# Screening crystals of space group Cm for a target mean nearest-neighbour distance

This brief records a search among 10 crystals of space group Cm for a mean nearest-neighbour distance of 2.41 Å (tolerance 0.04 Å). Each candidate is calculated in turn with CP2K at the LDA level.

Each candidate is listed below together with its known mean atomic mass.

```
candidate     mean atomic mass (u)
MgZn2CdSe3S                     67
TiSn3Te3SeS4                    83
GaInN2                          53
CdSnI3Br                       115
CdHg4Te4S                      146
Si3Ge4Sn3                       73
Si5PbC6                         35
Ge2SnS3                         60
GeSnTe2                        112
Si5SnC2                         35
```

Among crystals of space group Cm, a higher mean atomic mass has in earlier results mostly gone together with a larger mean nearest-neighbour distance. The search makes use of this tendency.

For the first candidate, CdHg4Te4S, the mean nearest-neighbour distance comes out as 2.69 Å.

The value lies above the target. Moving to a lower mean atomic mass, the next choice is CdSnI3Br (mean atomic mass: 115 u), with the result 2.92 Å.

The result for CdSnI3Br moved away from the target, contrary to the rule of thumb, so mean atomic mass is not all that matters. The search continues. Since the value exceeds the target, the next candidate has a lower mean atomic mass. This is MgZn2CdSe3S (67 u), which yields 2.41 Å.

Since the value is sufficiently close to the target of 2.41 Å, this is the crystal that was being looked for. The search required three runs.